### A Young's modulus target and a screen of crystals that contain tin

To find a crystal among 12 crystals that contain tin with a Young's modulus of 45 GPa (within 4 GPa), I calculated candidates one at a time using PET-OMat-S in UPET 0.3.1.

Here is the mean nearest-neighbour distance for each candidate, taken from earlier calculations:

```
candidate     structure  mean nearest-neighbour distance (Å)
ZrSi2GeSn2N8         Pm                                1.856
HfTi5Sn4           P4/m                                2.789
ZrSnS4            P-4m2                                2.527
Ni3Ag3Sn2         P-4m2                                2.701
Si9Ge2Sn             Cm                                2.392
In2Ag3Sn2          C2/m                                2.969
GeSnSeS             R3m                                2.719
Mn3Ni3Sn2          P4mm                                2.644
SiGeSn2           P-4m2                                2.652
Ge5Sn2C             R3m                                2.379
SiSnC                Cm                                2.095
CdGeSn4Se3S3       P2/m                                2.863
```

For crystals that contain tin, earlier results suggest that a larger mean nearest-neighbour distance usually comes with a lower Young's modulus, so the choice follows that trend.

First up is CdGeSn4Se3S3, which gives 60 GPa. That is too high, so a crystal with a larger mean nearest-neighbour distance comes next: In2Ag3Sn2, whose mean nearest-neighbour distance is 2.969 Å. It gives 42 GPa. It falls within the tolerance, so the crystal has been found.